Tuning the volume per atom of Al3BP2N2 (P-4m2) by varying the strain along [001] under uniaxial stress

Using GPAW with LDA, we search for the strain along [001] under uniaxial stress at which the volume per atom of Al3BP2N2 (P-4m2) equals 12.678 Å³ within 0.005 Å³. Calculations are possible at 0, +0.8, +1.6 and +2.4 %, but not at any setting in between.

A first run at 0 % yields 12.611 Å³.
The value so far is too low. Since stretching a crystal usually gives it more volume, the next setting should be +0.8 %, which gives 12.646 Å³.
A linear estimate from the last two runs puts the target at about +1.53 %. The nearest setting we can use is +1.6 %, giving 12.680 Å³.
The target of 12.678 Å³ is met within the tolerance, and the search ends here.

The runs discussed so far are summarised below, in the order in which they were performed.

<table>
<tr><th>strain (%)</th><th>volume per atom (Å³)</th></tr>
<tr><td>0</td><td>12.611</td></tr>
<tr><td>0.8</td><td>12.646</td></tr>
<tr><td>1.6</td><td>12.680</td></tr>
</table>